One by one, 9 crystals that contain germanium are calculated with LDA in VASP 6.6.1, with the goal of finding a minimum direct gap of 2.09 eV within 0.07 eV. All calculations start from crystal structures that were first relaxed with rVV10. The following table gives the mean atomic mass, already available for all candidates.

```
candidate          mean atomic mass (u)
Ge4PbTe4S (R3m)                   104.0
GeSnO2 (Cmc2_1)                    55.8
ScGe2SbTe5 (P3m1)                 105.6
GeSnTe2 (Pmn2_1)                  111.6
GeSb2Te2Se2 (R3m)                 104.2
Ge4TeSeS2 (Pm)                     70.2
HfGe3Sn2O9 (P4mm)                  51.9
Ge4Sn4Te9S3 (P1)                  100.5
GeBi2Te2S2 (R3m)                  115.7
```

The choice of candidates is guided by earlier results for crystals that contain germanium, in which a higher mean atomic mass usually came with a smaller minimum direct gap.

We begin with Ge4PbTe4S, for which the calculation gives 0.81 eV.

As the value is too low, the next candidate should have a lower mean atomic mass. For GeSnO2, with 55.8 u, the calculation gives 2.05 eV.

This meets the target: GeSnO2 has a value of 2.05 eV, and the search is complete after two runs.